Using MACE-MPA-0 in MACE 0.3.16, we look for the share of Tl replaced by K at which TlBiS2 (R-3m) has a lattice parameter c of 22.482 Å, give or take 0.010 Å. The available settings are 0, 33.3, 66.7 and 100 %. Calculations at any other setting cannot be requested.

At 33.3 %, the first calculation gives 22.359 Å.

The result lies below the target. A second run at 66.7 % is needed to find the direction, and it gives 22.292 Å.

That moved us away from the target. We turn around and try 0 %, which gives 22.481 Å.

That is close enough to 22.482 Å to fall within the tolerance, and the search stops after three runs.